Search for the biaxial strain in the (001) plane at which Ba2NbFeO6 (P4/mmm) reaches a given mean nearest-neighbour distance

At which biaxial strain in the (001) plane does the mean nearest-neighbour distance of Ba2NbFeO6 (P4/mmm) reach 2.1325 Å, within 0.0009 Å? Calculations with PBEsol in VASP 6.6.1 answer this. Calculations can be run at -0.75, 0, +0.75 and +1.5 % and at no other settings.

At 0 %, the first calculation gives 2.1378 Å.

It is known that stretching a crystal usually moves its atoms apart. As the value so far is too high, -0.75 % is chosen next and yields 2.1320 Å.

This is within the tolerance, so the search ends.

Interpolation between the runs puts an exact 2.1325 Å at about -0.685 %.